Using r2SCAN+rVV10 in VASP, we calculate the effective electron mass of 9 crystals of three elements, one at a time, until we find one at 0.83 mₑ within 0.02 mₑ. The atomic positions and cell shapes were relaxed in advance, using r2SCAN. Earlier calculations give us a starting point: the band gap of each candidate, shown in the table below.

| candidate | band gap (eV) |
|---|---|
| LaTaO4 (Cmc2_1) | 3.84 |
| TiSnS4 (I-4) | 1.28 |
| HfSi3O8 (Immm) | 4.26 |
| Ga3AlN4 (Cm) | 2.86 |
| ZnGeO2 (R-3m) | 0.64 |
| Sr4Sb2O (I4/mmm) | 1.30 |
| HfSnO4 (P-42_1m) | 3.27 |
| HfSn3O8 (I-42m) | 2.47 |
| Hf2SnO6 (P-3m1) | 3.18 |

Earlier results for crystals of three elements show that those with a larger band gap mostly have a larger effective electron mass as well. We use this to guide the choice among the candidates.

Starting with ZnGeO2, we find an effective electron mass of 0.39 mₑ. The value lies below the target, so we turn to HfSn3O8, whose band gap of 2.47 eV is larger. It comes out at 0.25 mₑ. Here the rule of thumb did not hold, since HfSn3O8 moved the result away from the target. The band gap is only part of the picture, and the search continues. We are too low, which points to a crystal with a larger band gap. With 4.26 eV, HfSi3O8 fits, and it gives 0.84 mₑ. This is the crystal we were looking for.